Calculations with PBEsol+U, done in VASP, are used to find the biaxial strain in its plane at which the ionisation energy of CuF2 (single layer) comes to 8.848 eV, within a tolerance of 0.009 eV. The crystal structures had been relaxed with r2SCAN before these calculations. For reference, the available settings are -1.2, 0, +1.2 and +2.4 %, and no others.

A first run is made at +2.4 %. The result is 8.732 eV. Since the first run already used the outermost setting and fell short, only one side of the range is left to try. With 0 %, the value comes out at 8.853 eV. The result meets the target within the tolerance, which ends the search after two runs.